To find which of 13 crystals that contain silver reaches a minimum direct gap of 0.46 eV (within 0.07 eV), candidates were run one by one with PBEsol in the unnamed code. From earlier calculations, the shortest interatomic distance of each candidate is:

| candidate | structure | shortest distance (Å) |
|---|---|---|
| AgNbO3 | cubic perovskite | 1.975 |
| AgCl | rock salt | 2.724 |
| Cs2AgBiBr6 | Fm-3m | 2.752 |
| CoAgO2 | P6_3/mmc | 1.904 |
| AgRhS2O8 | C2/m | 1.451 |
| TaAgO3 | R-3c | 1.990 |
| CrAgSe2 | R3m | 2.489 |
| BaAg2GeS4 | I-42m | 2.224 |
| CrAgO2 | R-3m | 1.975 |
| AgI | rock salt | 2.992 |
| RhAgO2 | R-3m | 2.027 |
| LuAgSe2 | R-3m | 2.801 |
| Ag2S | Cmcm | 2.392 |

For crystals that contain silver, earlier results link a larger shortest interatomic distance to a larger minimum direct gap in most cases. The choice of candidates follows that trend. The first candidate is AgI, and its minimum direct gap comes out as 2.48 eV. Next, CoAgO2, picked for its smaller shortest interatomic distance of 1.904 Å because the last value was too high. It returns 0.43 eV. Since this crystal fits, the search stops after two runs.